At which share of Mg replaced by Zn does the volume per atom of MgO (Pm-3n) reach 15.148 Å³, within 0.010 Å³? We answer this with PBE calculations in Quantum ESPRESSO. The setting must come from the list 0, 16.7, 66.7, 83.3 and 100 %, as these are the only values at which a run is possible.

We start the search at 66.7 %, which gives 15.037 Å³. We are below the target but cannot yet tell which way to move, so we calculate at 0 % as well. This gives 14.886 Å³. Moving the wrong way on the last step, we switch to 83.3 %, on the other side, and find 15.090 Å³. The last step goes the right way but not far enough, so we move on to 100 %. It gives 15.143 Å³. With this value inside the tolerance, the search stops. It takes four runs in all.